Among 10 crystals of space group P-4m2, we look for one whose maximum zone-centre phonon frequency without LO shift equals 346.7 cm⁻¹, within 10.0 cm⁻¹, calculating one candidate after another with LDA in CP2K. For each candidate, earlier calculations supply the bulk modulus, shown in the table that follows.

```
candidate  bulk modulus (GPa)
GaInAs2                    65
GaInP2                     79
InBSb2                     66
Zn3CdO4                   146
In2SbP                     56
GaInN2                    168
In4Sb3P                    51
ZrTiCo2P2                 203
ScInN2                    150
GaInSb2                    50
```

For crystals of space group P-4m2, earlier results indicate that the bulk modulus and the maximum zone-centre phonon frequency without LO shift mostly rise together. The search therefore picks candidates by their bulk modulus.

For the first candidate, In2SbP, the calculation yields a maximum zone-centre phonon frequency without LO shift of 286.2 cm⁻¹. Since the value is too low, the next choice is GaInP2, with a higher bulk modulus of 79 GPa. The calculation returns 347.3 cm⁻¹. This crystal matches the target of 346.7 cm⁻¹, so no further candidate is needed.